The question was which of 13 crystals with the wurtzite structure had an effective hole mass of 0.67 mₑ, within 0.02 mₑ. I calculated the effective hole mass for one candidate at a time with WC in FLEUR. I used structures that had been relaxed beforehand with PBEsol. Earlier calculations had given the minimum direct gap for every candidate, listed below.

| candidate | minimum direct gap (eV) |
|---|---|
| MgSe | 2.5 |
| MgTe | 2.4 |
| ZnO | 0.7 |
| LiBr | 4.8 |
| MgO | 3.4 |
| ZnS | 2.1 |
| SiC | 3.9 |
| AlN | 4.1 |
| BP | 2.7 |
| BN | 8.2 |
| GeC | 2.8 |
| BeS | 5.0 |
| MgS | 3.3 |

Among crystals with the wurtzite structure, earlier results showed minimum direct gap and effective hole mass mostly rising together: a larger minimum direct gap usually meant a larger effective hole mass. This guided the choice. The first candidate was MgO, and its effective hole mass came out as 0.96 mₑ. Too high, so I moved to a smaller minimum direct gap and tried ZnS, whose minimum direct gap is 2.1 eV. The result was 0.42 mₑ. From a linear estimate based on the last two results, the target corresponded to a minimum direct gap of roughly 2.7 eV. The closest remaining candidate was BP, at 2.7 eV, which gave 0.37 mₑ. The step to BP led away from the target, against expectation, so the minimum direct gap did not tell the whole story. The search continued. Since the value was too low, I went for MgS, with a larger minimum direct gap of 3.3 eV. It came out at 0.68 mₑ. With this crystal inside the tolerance, the search was complete after four runs.